Here, HSE06@PBE calculations in GPAW locate the biaxial strain in the (001) plane that gives MgAl2O4 (spinel) a minimum direct gap of 7.16 eV to within 0.01 eV. The geometries rest on a prior relaxation with PBEsol, a different method from the one used for the values. Only the settings -1.5, -1, -0.5 and 0 % are available for this search.

A first run at 0 % returns 7.08 eV. The opening run takes the outermost setting and falls short of the target. No setting lies further out, so the next candidate is −0.5 %. It gives 7.12 eV. A linear estimate from the last two runs puts the target near −1.00 %. The run at −1 %, the closest setting available, gives 7.16 eV. This meets the target of 7.16 eV within the tolerance, so no further run follows.